**Finding the thickness of a film with (0001) faces at which MgSnO3 (R-3) reaches a target band gap**

The aim is to find the thickness of a film with (0001) faces at which the band gap of MgSnO3 (R-3) equals 3.09 eV to within 0.01 eV. I use PBE calculations carried out with FLEUR. Before these calculations, I relaxed the crystal structures with a different method, PBEsol. Calculations were feasible at 4.7, 9.4, 14.1 and 18.8 Å and at no other setting.

I start at 14.1 Å and obtain 2.98 eV. The value lies below the target. With only one point I cannot tell the direction, so I try 9.4 Å next and obtain 3.09 eV. This matches the target of 3.09 eV within the tolerance, so I stopped the search after two runs.